### Looking through crystals of four elements for the isotopically pure lattice thermal conductivity at 300 K we are after

The search runs over 8 crystals of four elements. The target isotopically pure lattice thermal conductivity at 300 K is 15.2 W/(m K), within 0.9 W/(m K). One candidate at a time gets a PET-MAD-S 1.6 calculation in UPET 0.3.1.

Earlier calculations already give the Debye temperature for each candidate. The table shows them.

| candidate | structure | elastic Debye temperature (K) |
|---|---|---|
| Al2Ga2SbAs3 | Amm2 | 320.48 |
| ScAl2InN4 | I-4 | 605.87 |
| GaIn5BiP5 | Pmm2 | 247.47 |
| Ga4SbAsP2 | Pmm2 | 337.67 |
| Al2GaIn2Sb5 | R3m | 226.11 |
| Zn3Cd2SeS4 | I-4m2 | 263.49 |
| Al2GaInSb4 | P3m1 | 242.90 |
| Al2Ga2InAs5 | Imm2 | 319.67 |

Among crystals of four elements, earlier results link the two properties. A higher Debye temperature mostly comes with a higher isotopically pure lattice thermal conductivity at 300 K. That guides the next choice.

1. The search begins with ScAl2InN4. Its isotopically pure lattice thermal conductivity at 300 K is 37.1 W/(m K).
2. Above target. We go to Ga4SbAsP2, with its lower Debye temperature of 337.67 K, and get 26.7 W/(m K).
3. Too high. We move to Al2GaInSb4, whose Debye temperature is lower at 242.90 K. That gives 15.2 W/(m K).

This meets 15.2 W/(m K) within the tolerance. So the search has found its crystal.